This exercise finds the biaxial strain in the (0001) plane giving SiGe3Sn4 (P3m1) a mean nearest-neighbour distance of 2.611 Å, within 0.002 Å. All runs are PET-MAD-S 1.6 calculations in UPET 0.3.1. The calculations can be set up for the following settings and no others: -1.5, 0, +1.5 and +3 %.

Starting at 0 % gives 2.587 Å.

The value so far is too low. Since stretching a crystal usually moves its atoms apart, the next run uses +3 %. It gives 2.610 Å. This falls within the tolerance. The search is complete after two runs.